Question: at which biaxial strain in the (100) plane does the band gap of SiO2 (C222_1) reach 5.39 eV, within 0.01 eV? Calculations with PBE in VASP 6.6.1 answer it. Runs are possible only at 0, +1, +2 and +3 %.

The first try uses 0 % and yields 5.53 eV. The opening run takes an extreme setting. Its value comes out too high, so only the settings on one side stay in play. Next is +2 %, which gives 5.39 eV. This meets the target of 5.39 eV within the tolerance, and the search stops.